The aim is to find which of 8 crystals that contain oxygen has a minimum direct gap of 3.1 eV, within 0.1 eV. The minimum direct gap is calculated for one candidate at a time with PBE+D3(BJ) in SIESTA.

Values of the formation energy from earlier calculations are available for the candidates and are summarised below.

| candidate | structure | formation energy (eV/atom) |
|---|---|---|
| Bi2IClO2 | Pmn2_1 | −1.2883 |
| MgZnO2 | R3m | −2.0952 |
| LaLuO3 | P3m1 | −3.5551 |
| Mg3Zn2O5 | Immm | −2.4369 |
| LaAlO3 | R-3c | −3.4819 |
| CdSnO3 | Pnma | −1.5580 |
| MgZn6O7 | Imm2 | −1.6290 |
| MgZnGe2O6 | R3 | −1.8559 |

The choice was guided by earlier results for crystals that contain oxygen, in which a higher formation energy mostly comes with a smaller minimum direct gap.

1. Starting with LaLuO3, the calculated minimum direct gap is 4.4 eV.
2. Because the result is too high, Mg3Zn2O5 is calculated next, as its formation energy of −2.4369 eV/atom is higher. It gives 3.0 eV.

The result matches the target of 3.1 eV, so this is the crystal sought. The search took two runs.